The aim is to find, among 15 crystals that contain gallium, one whose minimum direct gap is 2.933 eV to within 0.100 eV. Each candidate is calculated in turn with BLYP, using VASP. Before these calculations, all structures were relaxed with PBEsol.

For every candidate, the mean atomic mass is known in advance. Here they are:

| candidate | structure | mean atomic mass (u) |
|---|---|---|
| Lu4ScAl2GaO12 | R3 | 53.03 |
| LiGaS2 | Pna2_1 | 35.20 |
| SrTiGaIr | F-43m | 99.36 |
| TiZnGaIr | F-43m | 93.80 |
| LiGaSeS | Pmn2_1 | 46.92 |
| Zn2Al3GaO8 | R-3m | 29.24 |
| ScGa2InN4 | P3m1 | 44.41 |
| Sc2GaN3 | I4/mmm | 33.61 |
| MgTiGaIr | F-43m | 83.53 |
| AlGa3O6 | R3 | 33.21 |
| YZnGaO4 | R3m | 41.14 |
| Al2GaIn2P5 | R3m | 50.82 |
| Ga2O3 | R-3c | 37.49 |
| GaAlN2 | P4/mmm | 31.18 |
| K2GaTlBr6 | Fm-3m | 83.17 |

In earlier results for crystals that contain gallium, the ones whose mean atomic mass is higher mostly have a minimum direct gap that is smaller, so the mean atomic mass is a useful guide here.

1. The search begins with Zn2Al3GaO8. Its minimum direct gap is 3.825 eV.
2. The value lies above the target, and LiGaSeS, whose mean atomic mass of 46.92 u is higher, is tried next. The result is 0.828 eV.
3. The linear estimate from the last two results is a mean atomic mass of about 34.50 u. We take LiGaS2, at 35.20 u the nearest one left, and get 3.002 eV.

This crystal meets the requirement, which finishes the search after three runs.